Searching crystals that contain vanadium for a set formation energy

Which of 14 crystals that contain vanadium had a formation energy of -2.60 eV/atom, within 0.10 eV/atom? We calculated one candidate after another with PBE in VASP 6.6.1. Each candidate's mean nearest-neighbour distance, taken from earlier calculations, is given in the table.

| candidate | structure | mean nearest-neighbour distance (Å) |
|---|---|---|
| Ta5VN3 | Cm | 2.109 |
| Hf2VWSi4 | Pmmm | 2.571 |
| VW4Si10 | I4/mmm | 2.586 |
| V3Ga | P6_3/mmc | 2.631 |
| TaNbV2C4 | P4/mmm | 2.160 |
| VCrN2 | Pmm2 | 2.040 |
| V2CO | P4/mmm | 2.085 |
| HfV2 | cubic Laves | 2.735 |
| TiNbV2O8 | Pmmm | 1.973 |
| VF2 | rutile | 2.093 |
| NbVN2 | P-6m2 | 2.120 |
| Sc2VS4Cl2 | I4/mmm | 2.397 |
| TaNbV2O8 | Imm2 | 1.981 |
| Ta2NbVC2 | P3m1 | 2.149 |

Among crystals that contain vanadium, earlier results had shown that the formation energy was mostly higher where the mean nearest-neighbour distance was larger. We used this to pick candidates. First, Ta5VN3 was calculated and gave -0.91 eV/atom. Too high: the next choice was TaNbV2O8, whose mean nearest-neighbour distance was smaller at 1.981 Å. The result was -2.58 eV/atom. This crystal was the one sought, which ended the search.